# Setting the lattice parameter a of WMoAs2P2 (Cm) by way of the share of As replaced by Te

At which share of As replaced by Te does the lattice parameter a of WMoAs2P2 (Cm) reach 11.514 Å, within 0.006 Å? Calculations with PET-MAD-S 1.6 in UPET should answer this. Calculations can be done at 0, 8.33, 12.5 and 25 % and at no other setting.

At 25 %, the result is 11.578 Å.

Too high on the first run, at the edge of the range. Only one direction is left to search. With 12.5 %, the result is 11.516 Å.

That matches 11.514 Å within the tolerance, so no more runs are needed.